A target maximum zone-centre phonon frequency without LO shift among crystals that contain lanthanum

Which of 11 crystals that contain lanthanum has a maximum zone-centre phonon frequency without LO shift of 391.8 cm⁻¹, within 10.0 cm⁻¹? Candidates are calculated one at a time with PW91 in SIESTA 5.4.2.

Earlier calculations already give the mean nearest-neighbour distance of every candidate, listed below.

```
candidate     structure  mean nearest-neighbour distance (Å)
LaAl2       cubic Laves                                3.054
LaZnPO           P4/nmm                                2.446
LaLuO3             R-3c                                2.241
LiLaAg2          P4/mmm                                3.111
La2O3             P-3m1                                2.451
LaZnPt2          P4/mmm                                2.844
Ba2LaTi3O8       P4/mmm                                2.150
La4Se3S2O2         Amm2                                2.598
LaPd2As2         P4/mmm                                2.738
LaYO3              P3m1                                2.335
RbLaCuO3           Imm2                                2.142
```

Previous data on crystals that contain lanthanum link a larger mean nearest-neighbour distance to a lower maximum zone-centre phonon frequency without LO shift in most cases, and that steers which candidate comes next. For Ba2LaTi3O8, the first candidate, the calculated maximum zone-centre phonon frequency without LO shift is 533.6 cm⁻¹. The result lies above the target, so the search moves to a larger mean nearest-neighbour distance. La2O3, at 2.451 Å, gives 434.6 cm⁻¹. The linear estimate from the last two results is a mean nearest-neighbour distance of about 2.581 Å. Of the crystals left, La4Se3S2O2, at 2.598 Å, is nearest, and it gives 396.4 cm⁻¹. That matches the target within tolerance, and the search ends with this crystal.